Runs with PBE in VASP are used to find the share of B replaced by Cl at which the lattice parameter c of ZrTaB2 (R-3m) equals 16.544 Å within 0.020 Å. Calculations are available only at the following settings: 0, 7.14, 12.5 and 25 %.

The first run, at 25 %, gives 18.722 Å. Starting at an extreme setting gave a value above the target. The remaining candidates therefore all lie on one side, and 12.5 % is tried next. The result is 16.632 Å. Continuing in the same direction, the run at 0 % yields 16.506 Å. The linear estimate from the last two runs is about 3.8 %. We take 7.14 %, the nearest setting available, and obtain 16.553 Å. With this value inside the tolerance, no further runs are needed.